Problem: at which share of Pb replaced by Al does the lattice parameter a of Pb (fcc) reach 4.84 Å, within 0.03 Å? I answer this with PBEsol calculations in Quantum ESPRESSO. I can only carry out calculations at 0, 25, 75 and 100 % and at no other setting.

My first calculation is at 75 %, and the result is 4.36 Å. This is too low, and one run does not tell me which way to go, so I try 0 %. It gives 4.93 Å.

With the target between the values at 0 % and 75 %, I go to 25 % and find 4.79 Å. Between the neighbouring settings 0 % and 25 % the result passes the target of 4.84 Å, but neither comes close enough. The nearest is 25 % at 4.79 Å. Interpolating linearly, I estimate the target would be reached at about 16 %.